**Locating the share of Ti replaced by Zr at which HfTiN2 (P2/m) reaches a set lattice parameter b**

For HfTiN2 (P2/m), which share of Ti replaced by Zr brings the lattice parameter b to 3.111 Å, within 0.007 Å? Each trial is a PBEsol calculation in VASP. The available settings are 0, 33.3, 66.7 and 100 %. There are no runs at any other setting.

The first calculation, at 0 %, yields 3.094 Å. We started at one end of the settings and landed too low. So the search continues on the only side left, with 66.7 %, giving 3.169 Å. Between 0 % and 66.7 % the result crosses the target. So 33.3 % next, giving 3.131 Å. The search ends without a match. The target of 3.111 Å falls between the results for 0 % and 33.3 %, which are neighbours, but both miss the tolerance. 0 % comes closest with 3.094 Å. Interpolating linearly gives about 15 % for the target.